The goal is to find the pressure that gives MgCu2 (cubic Laves) a lattice parameter a of 6.90 Å, within 0.02 Å. Calculations with SevenNet-l3i5 in SevenNet 0.13.0 are used for this. The calculations can only be done at 0, 5, 10, 15 and 20 GPa.

The first calculation is at 0 GPa. The result is 7.03 Å. So far the result is too high. Since pressure usually shortens the lattice parameters, the next setting should be 5 GPa. The run with 5 GPa gives 6.91 Å. This result is within the tolerance of the target. The search ends here.